This section identifies which of 13 crystals of space group P-3m1 has a minimum optical phonon frequency of 90 cm⁻¹, within 3 cm⁻¹. The minimum optical phonon frequency is calculated for one candidate at a time with PET-OMAD-S in UPET 0.3.1. Already known for all candidates is the mean atomic mass, shown in the table below.

```
candidate	mean atomic mass (u)
Ta3SiB2	98.8
InAg	111.3
SrMg2Sb2	76.0
CaZn2P2	46.6
BaCd2P2	84.8
NbPbC2	81.0
SrGa2H2	45.8
CaZn2As2	64.1
InCu2Au	109.7
CaZn2N2	39.8
ZrTa2C3	81.5
Ta4V6SiGe	94.2
AlIn2As3	80.2
```

The choice of candidates rests on a trend seen in earlier results for crystals of space group P-3m1, where a higher mean atomic mass mostly comes with a lower minimum optical phonon frequency.

The search begins with AlIn2As3, whose minimum optical phonon frequency comes out as 63 cm⁻¹. This is too low, so a crystal with a lower mean atomic mass is taken next: CaZn2As2, whose mean atomic mass is 64.1 u. It gives 71 cm⁻¹. The value lies below the target. The search therefore moves to CaZn2P2, with a lower mean atomic mass of 46.6 u, and obtains 90 cm⁻¹. This crystal thus meets the target of 90 cm⁻¹ within the tolerance and ends the search after three runs.